Matching a set band gap for HfSnO4 (Cmmm) by varying the strain along [100] under uniaxial stress

The aim is to find the strain along [100] under uniaxial stress at which the band gap of HfSnO4 (Cmmm) reaches 3.23 eV, to within 0.02 eV. This is determined from calculations with r2SCAN in GPAW. The crystal structures were relaxed beforehand with PBEsol. The settings open to calculation are limited to -2.4, -1.2, 0, +1.2 and +2.4 %.

The initial calculation, at 0 %, returns 3.07 eV. This is too low, and a single run does not show which way to move, so a second run is made at -2.4 %. It gives 3.23 eV. This meets the target within the tolerance, so the search is complete after two runs.